# Search over pressure for a given density of Si3Ge4Sn (Amm2)

The runs below seek the pressure at which Si3Ge4Sn (Amm2) has a density of 4.352 g/cm³, within 0.010 g/cm³. All of them were carried out with PBE in GPAW. Calculations in this data set can be run only at 0, 1, 2, 3 and 4 GPa, and no intermediate settings are available.

The initial run is made at 0 GPa and gives 4.288 g/cm³. The result up to here was too low. Given that pressure raises the density, the appropriate next setting was 2 GPa, and it gave 4.417 g/cm³. A straight line through the last two runs reaches the target at about 1.0 GPa. The nearest available setting is 1 GPa, and the run there gives 4.355 g/cm³. This meets the target of 4.352 g/cm³ within the tolerance, and the search stopped after three runs in total.